### Target maximum zone-centre phonon frequency without LO shift in crystals that contain mercury

Among 10 crystals that contain mercury, one with a maximum zone-centre phonon frequency without LO shift of 143 cm⁻¹, within 20 cm⁻¹, is sought. The maximum zone-centre phonon frequency without LO shift is obtained with PBEsol in VASP 6.6.1, one candidate per run.

Known values of mean atomic mass for all candidates are listed here.

| candidate | structure | mean atomic mass (u) |
|---|---|---|
| MgCdHg3Te5 | Imm2 | 138 |
| HgPbO2 | R-3m | 110 |
| Mg5Hg3SeS7 | P3m1 | 64 |
| Zn4HgTe5 | R3m | 110 |
| Cd2HgSeS2 | Imm2 | 95 |
| MgZnHg2Se4 | Pmm2 | 101 |
| ZnHgTeS | Pmm2 | 106 |
| LiHg3 | Cu3Au type | 152 |
| HgPb3Te3Se | Amm2 | 160 |
| HgNO3 | R3m | 53 |

The candidates are crystals that contain mercury. For such crystals that contain mercury, earlier results link a higher mean atomic mass with a lower maximum zone-centre phonon frequency without LO shift in most cases. The choice relies on this link.

For the first candidate, MgZnHg2Se4, the maximum zone-centre phonon frequency without LO shift comes out as 298 cm⁻¹.

Above target. Next is HgPbO2, chosen for its higher mean atomic mass (110 u), with the result 621 cm⁻¹.

Contrary to the expected trend, HgPbO2 moved the value away from the target. The mean atomic mass is therefore not the only factor, and the search goes on. Since the value is above the target, a crystal with a higher mean atomic mass is chosen next. This is HgPb3Te3Se (160 u), which gives 142 cm⁻¹.

This crystal is the one that was looked for, and the search ends here.